Worked exercise: using PBEsol in Quantum ESPRESSO, determine the share of S replaced by Te for which the volume per atom of CdHgSeS (R3m) equals 26.769 Å³ to within 0.200 Å³. Runs are available at 0, 25, 50, 75 and 100 % only, so the answer must be sought among these settings.

Starting at 50 %, the result is 29.116 Å³. Since the result is too high and its trend is not yet known, a second calculation is carried out at 25 %, giving 27.955 Å³. The direction was correct but the distance too small, so 0 % comes next, giving 26.825 Å³. We are within the tolerance, so the search is complete.